Our task is to find the thickness of a film with (311) faces that brings the work function of InPt3 (Cu3Au type) to 4.84 eV, within 0.01 eV. Each trial is a calculation with r2SCAN+SOC, run in the unnamed plane-wave code. The crystal structures were relaxed beforehand with r2SCAN, a different method from the one used for these values. Runs can only be made at 3.6, 4.8, 6 and 7.2 Å.

Our first run is at 7.2 Å. It yields 4.93 eV.

The first setting tried was the outermost one available. The value it produced was too high. Only one direction is left open. The next run uses 6 Å and returns 4.92 eV.

That step brought us closer but did not reach the target. We go on to 4.8 Å and obtain 4.84 eV.

The result lies within the tolerance, so no further runs are needed.